# Search among films with (100) faces for a target electron affinity

Calculations with rev-vdW-DF2 in CP2K were made, one candidate at a time, to find which of 8 films with (100) faces had an electron affinity of 3.253 eV within 0.030 eV. These calculations used structures relaxed previously with r2SCAN. The candidates, with their band gap from earlier calculations, were as follows.

| candidate | crystal structure | film | band gap (eV) |
|---|---|---|---|
| ZrSe2(100) | Pca2_1 | 10.0 Å | 0.87 |
| Sn4PbTe4Se(100) | I4/mmm | 4.4 Å | 0.97 |
| SrAgSF(100) | P4/nmm | 8.1 Å | 0.80 |
| Ag2HgSiTe4(100) | I-42m | 6.3 Å | 1.03 |
| AlInTl2Se4(100) | I-42m | 4.0 Å | 1.06 |
| BaMgSi(100) | P4/nmm | 4.6 Å | 0.25 |
| In3As2P(100) | I-4m2 | 8.5 Å | 0.87 |
| Al4GaSb5(100) | Imm2 | 8.7 Å | 0.78 |

For films with (100) faces, a larger band gap had mostly gone with a larger electron affinity in earlier results, and this was used to decide which candidate to try. For In3As2P(100), the first candidate, the electron affinity came out as 4.123 eV. Too high, so the search moved to a smaller band gap, choosing SrAgSF(100) at 0.80 eV. It gave 3.257 eV. This crystal met the target within the tolerance, so the search ended here.